VASP 6.6.1 calculations with r2SCAN guide the search. The target is a volume per atom of 31.02 Å³ for Zn2CdTe3 (C222_1), within 0.03 Å³. We vary the biaxial strain in the (100) plane. We can run the calculation only at 0, +0.75, +1.5 and +2.25 %.

The first run, at 0 %, gives 30.64 Å³.

Here stretching a crystal usually gives it more volume. Our result is too low, so +1.5 % is the sensible next step. It yields 31.00 Å³.

Target met: +1.5 % yields 31.00 Å³. This takes two runs.